Looking through crystals that contain hafnium for a target mean nearest-neighbour distance

Finding which of the 13 crystals that contain hafnium has a mean nearest-neighbour distance of 2.262 Å, within 0.010 Å, meant calculating the candidates one after the other, which I did with PBEsol in the unnamed plane-wave code.

Below is a table of the candidates with their mean atomic mass, known in advance.

| candidate | structure | mean atomic mass (u) |
|---|---|---|
| ZrHf3N4 | C2/m | 85.34 |
| Hf3TiO8 | P-4m2 | 59.28 |
| Ba3ZrHf2O9 | P-3m1 | 66.95 |
| Hf4VC5 | R-3m | 82.50 |
| Zr6Hf4VAlN12 | C2 | 62.80 |
| Hf3Nb2Cr3N8 | Pm | 61.83 |
| Ca3ZrHf2O9 | P4/mmm | 47.50 |
| ZrHf2SiO8 | Amm2 | 50.36 |
| ZrHf2NbSi4 | Pmm2 | 81.68 |
| ZrHfCN | P4/mmm | 73.93 |
| Sr2HfPbO6 | Fm-3m | 65.69 |
| La2MgHfO6 | R3 | 57.66 |
| Zr5HfN6 | P2/m | 59.89 |

The choice was guided by earlier results for crystals that contain hafnium, where those with a higher mean atomic mass mostly also have a larger mean nearest-neighbour distance.

I started with Zr6Hf4VAlN12, whose mean nearest-neighbour distance came out at 2.178 Å. This was too low, which called for a higher mean atomic mass. I chose Sr2HfPbO6 at 65.69 u, and the result was 2.229 Å. A straight line through the last two results puts the target at a mean atomic mass of about 67.56 u. Of the crystals left, Ba3ZrHf2O9 comes nearest, at 66.95 u, and it gave 2.253 Å. That makes this crystal the one being looked for, and the search stops here.